For TiVGa5 (Pmc2_1), the task is to find the biaxial strain in the (010) plane at which the volume per atom equals 15.86 Å³ to within 0.03 Å³. The runs below are PET-OMAD-S calculations done in UPET 0.3.1. You may choose only among -1, 0, +1 and +2 %, since no other settings can be run.

The search begins with a run at 0 %, which gives 15.43 Å³. We know that stretching a crystal usually gives it more volume. With the current value too low, this points to +1 % as the next setting, which gives 15.64 Å³. From the last two runs, a linear estimate gives about +2.0 %. The run at +2 %, the nearest setting available, yields 15.86 Å³. This meets the tolerance, and the search finishes.